The question is which share of Ga replaced by In gives AlGaAsP (R3m) a lattice parameter b of 4.04 Å, with a tolerance of 0.01 Å. PBEsol calculations in Quantum ESPRESSO 7.5 settle it. Only the settings 0, 33.3, 66.7 and 100 % are available for calculation, and no values in between can be run.

A first run at 33.3 % yields 3.98 Å. Too low, but the direction is not yet clear from a single run. A second run at 100 % gives 4.09 Å. A linear estimate puts the target at roughly 70 %, so the next run is at 66.7 %, the closest setting. It gives 4.04 Å. That result is within the tolerance, and the search stops after three runs.